Biaxial strain in the (001) plane needed to reach a target density for SiGeO4 (Cmmm)

Using VASP with PBEsol, we look for the biaxial strain in the (001) plane at which the density of SiGeO4 (Cmmm) comes to 5.292 g/cm³, to within 0.020 g/cm³. Sampling is restricted to -2, -1, 0, +1 and +2 %, with nothing in between.

First run: -2 %, giving 5.436 g/cm³.

It is known that stretching a crystal usually lowers its density. With the current value too high, that points to 0 %, and the run there gives 5.286 g/cm³. This falls within the tolerance, so the search for 5.292 g/cm³ ends with two runs.